### Searching crystals that contain indium for the desired volume per atom

Among 11 crystals that contain indium, the one with a volume per atom of 26.54 Å³, within 0.70 Å³, was sought by calculating one candidate after another with r2SCAN in VASP.

Known values of the mean atomic mass for all candidates are collected in the following table.

| candidate | mean atomic mass (u) |
|---|---|
| Al2In4As3N3 (P3m1) | 65.0 |
| GaIn5N6 (P-6m2) | 60.7 |
| In4AsP3 (P-4m2) | 78.4 |
| Sc3Al3Ga2In3BN12 (P3) | 36.6 |
| GaIn4Sb3P2 (Cm) | 95.6 |
| GaInSb2 (P3m1) | 107.0 |
| In2CdO4 (spinel) | 58.0 |
| LiIn3P2Te2 (P-4m2) | 83.6 |
| In5As2P2N (R3m) | 80.0 |
| GaInAs2 (R-3m) | 83.6 |
| AlGaIn4Sb6 (Cm) | 107.2 |

Earlier results for crystals that contain indium show that those with a higher mean atomic mass mostly have a larger volume per atom, and this guided the choice of candidates.

The search begins with AlGaIn4Sb6, which gives a volume per atom of 33.13 Å³.

The value is too high, which points to a crystal with a lower mean atomic mass, and LiIn3P2Te2, whose mean atomic mass is 83.6 u, yields 29.07 Å³.

A linear estimate based on the last two results suggests a mean atomic mass of about 68.9 u. The nearest remaining candidate is Al2In4As3N3, at 65.0 u, with a result of 19.66 Å³.

A straight line through the last two results puts the target at a mean atomic mass of about 78.6 u. Of the candidates left, In4AsP3 comes nearest, at 78.4 u, and it gives 26.40 Å³.

This is the crystal that was sought, and the search ends here.